Protocol: finding a chosen band gap within a set of crystals that contain sulfur

Out of 12 crystals that contain sulfur we seek one whose band gap is 2.6 eV to within 0.1 eV, computing the band gap for one candidate at a time with PBE+D3(BJ) in SIESTA 5.4.2. The geometries come from a prior relaxation with PBEsol, a method other than the one used for the properties.

Known values of the mean atomic mass for the candidates are as follows.

```
candidate         mean atomic mass (u)
GaAuS3 (Cc)                         73
La2S2O (Pnma)                       72
Cd3TeSeS (P3m1)                     96
Be2CdHgS4 (P3m1)                    57
BaSeS3 (P2_1/m)                     62
La2S2O (P2_1/c)                     72
Ga5CuS8 (P-42m)                     48
Cd4SeS3 (P-43m)                     78
Mg3TeSeS (Imm2)                     52
InAuS3 (C2/c)                       82
MgZnSeS (R3m)                       50
Al2CdS4 (spinel)                    42
```

The choice of candidates is guided by a trend seen in earlier results for crystals that contain sulfur: where the mean atomic mass is higher, the band gap is mostly smaller.

We start with GaAuS3. Its band gap comes out as 0.2 eV. Because the last result falls short of the target, Al2CdS4 is taken next for its lower mean atomic mass of 42 u. Its result is 2.6 eV. The deviation is within the tolerance. The crystal sought has therefore been found after two runs.